Which biaxial strain in the (001) plane gives KNbSO2 (P4mm) a minimum direct gap of 1.816 eV, within 0.010 eV? Each run is a PBE calculation in VASP. Calculations can be done at 0, +1.5, +3 and +4.5 % only.

At 0 % the calculation gives 1.723 eV. The first run used a setting at one end of the available range, and its value came out too low. Only settings on one side remain, so the next run uses +1.5 %. It gives 1.814 eV. That lies close enough to the target of 1.816 eV, and the search stops here after two runs.